Goal: find the strain along [0001] under uniaxial stress at which the volume per atom of LiAlO2 (R-3m) reaches 7.92 Å³, within 0.01 Å³. Calculations with rigid-ion Morse in LAMMPS answer this. The settings open to us are limited to -1.5, -1, -0.5 and 0 %.

The first run, at 0 %, gives 7.94 Å³.
Stretching a crystal usually gives it more volume. With the current value too high, that points to -1 %, which gives 7.89 Å³.
A linear estimate from the last two runs points to about -0.40 %. The closest available setting, -0.5 %, gives 7.92 Å³.
Close enough to 7.92 Å³, and the search stops here.